For Cu3Ag3Sn2 (Pmm2) we are looking for the biaxial strain in the (100) plane that gives a density of 9.539 g/cm³, with a tolerance of 0.008 g/cm³. The calculations use PET-MAD-S 1.6 in UPET 0.3.1. Keep in mind that runs are possible only at -1.5, -1, -0.5 and 0 %, and at no other setting.

A first run at 0 % gives 9.431 g/cm³.

Here the physics tells us where to go: stretching a crystal usually lowers its density. Our value is too low, so we step to −0.5 % and get 9.480 g/cm³.

A straight line through the two most recent points crosses the target at about −1.10 %. Running at the nearest setting, −1 %, gives 9.523 g/cm³.

We keep going in the same direction, to −1.5 %, since the last step didn't reach the target. The result is 9.562 g/cm³.

The settings −1.5 % and −1 % are next to each other, and the target of 9.539 g/cm³ falls between their results. Neither is close enough. The better of the two is −1 %, giving 9.523 g/cm³. If we join the two results with a straight line, it reaches the target at about −1.21 %.

For reference, the table collects all of those runs in sequence.

```
strain (%)	density (g/cm³)
0	9.431
-0.5	9.480
-1	9.523
-1.5	9.562
```